## Finding the biaxial strain in the (001) plane that gives MgO (rock salt) a chosen density

The question is which biaxial strain in the (001) plane brings the density of MgO (rock salt) to 3.59 g/cm³, within 0.01 g/cm³. Calculations with PBEsol+D3(BJ) in GPAW answer it. Runs are possible only at -1.6, -0.8, 0, +0.8 and +1.6 %.

The first run, at 0 %, gives 3.67 g/cm³. The value so far is too high. It is known that stretching a crystal usually lowers its density. This points to +1.6 %. The run there gave 3.58 g/cm³.

This matches the target within the tolerance. The search ends here. Between the runs, the value 3.59 g/cm³ would fall at roughly +1.422 %.